# Biaxial strain in the (0001) plane as a route to a target mean nearest-neighbour distance in TiMo3Te4Se4 (P3m1)

Which biaxial strain in the (0001) plane gives TiMo3Te4Se4 (P3m1) a mean nearest-neighbour distance of 2.628 Å, within 0.001 Å, is determined here by calculations with PBE+D3(BJ) in VASP. Runs could be performed at -2, -1, 0, +1 and +2 % and at no other settings.

Starting at 0 %, the value obtained is 2.615 Å.

Here the value was too low, and stretching a crystal usually moves its atoms apart. The next setting chosen on that basis was +2 %, giving 2.627 Å.

The result falls within the tolerance, which concluded the search.